At which biaxial strain in the (100) plane does RbFeTe2 (C2/c) reach a volume per atom of 36.26 Å³, within 0.04 Å³? This is determined by calculations with PBE in VASP 6.6.1. Runs exist for -1.5, -0.75, 0, +0.75 and +1.5 % only. Other settings are not covered.

The search starts at −0.75 %, which gives 36.06 Å³. The current value is too low. Since stretching a crystal usually gives it more volume, the next setting is +0.75 %, which gives 36.48 Å³.

From the last two points, a straight line predicts the target at about −0.04 %. Running at 0 %, the nearest available value, gives 36.27 Å³. That lies within the tolerance, so no further runs are made.